The search is for a crystal among 12 crystals that contain tantalum whose volume per atom is 12.24 Å³ within 0.30 Å³. Calculations with MACE-MPA-0 in MACE are done for one candidate at a time. For each candidate, the mean atomic mass is already available:

```
candidate  structure  mean atomic mass (u)
TaWSi2        Pmc2_1                   105
Li7TaO6           R3                    23
K2TaBiO6      P4/mmm                    56
ScTaO4        I4_1/a                    48
TaNbN2      I4_1/amd                    75
Ta3C2           R-3m                   113
TaNbO4          Cmmm                    56
Ta2MoSi6        C222                    70
TaInN2O         C2/m                    68
HfTiTaN3        P3m1                    75
HfTaSi          Ima2                   129
Ta3Mo           Cmcm                   160
```

For crystals that contain tantalum, earlier results show that a higher mean atomic mass mostly goes with a larger volume per atom. This was used to guide the choice.

TaWSi2 was calculated first and gives 14.66 Å³. Too high a value is obtained, so the search moves to a lower mean atomic mass. TaInN2O, at 68 u, gives 12.41 Å³. The search therefore stops here, since this is the crystal that was sought.